This search looks for a crystal with a minimum direct gap of 1.29 eV, within 0.03 eV, among 9 crystals that contain molybdenum. The minimum direct gap is calculated with LDA in Quantum ESPRESSO 7.5, one candidate at a time. The calculations start from structures that had already been relaxed with PBE+D3(BJ).

The mean atomic mass of every candidate is already known and is listed below.

| candidate | structure | mean atomic mass (u) |
|---|---|---|
| MoTeSe | Pmma | 100.84 |
| WMoS4 | C2/m | 68.01 |
| MoAsF | R3m | 63.29 |
| MoTeSe | Cm | 100.84 |
| MoSeS | P6_3mc | 68.99 |
| W3MoSe5S3 | P3m1 | 94.88 |
| MoTeSe | P-6m2 | 100.84 |
| WMo3TeSe7 | P3m1 | 96.01 |
| W3MoS8 | Imm2 | 75.33 |

Earlier results for crystals that contain molybdenum show that those with a higher mean atomic mass mostly have a smaller minimum direct gap. This guides the choice of candidates.

1. The first calculation is for MoTeSe (Cm). The minimum direct gap is 0.93 eV.
2. The value is too low. W3MoS8 is calculated next, because its mean atomic mass of 75.33 u is lower. The result is 1.48 eV.
3. The value exceeds the target. A crystal with a higher mean atomic mass is chosen next: W3MoSe5S3, at 94.88 u. It gives 1.29 eV.

The sought crystal has been found. No further candidates are checked.